To find the pressure for which the elastic constant C12 of GaN (wurtzite) is 168.8 GPa (within 3.0 GPa), I ran a series of PBEsol calculations in Quantum ESPRESSO. Only 0, 3, 6, 9 and 12 GPa can be used as settings.

A first run at 6 GPa results in 156.6 GPa.

Because the result is too low and a single point gives no direction, the next run was at 3 GPa. It yields 143.1 GPa.

Drawing a straight line through the two most recent results puts the target at roughly 8.7 GPa. The nearest setting I can use is 9 GPa. It gives 169.2 GPa.

This falls within the tolerance, which ends the search after three runs.